The task is to find the pressure at which HfTi2GeO8 (P422) has a band gap of 2.249 eV, within 0.020 eV. The calculations are carried out with mBJ in VASP. The geometries come from an earlier relaxation with PBE. Calculations can only be run at the following settings: 0, 5, 10, 15 and 20 GPa.

A first run at 10 GPa yields 2.079 eV. That value is too low, but a single run does not show in which direction to move. A second run at 20 GPa gives 2.243 eV. As this falls within the tolerance, we stop the search, having made two runs in total.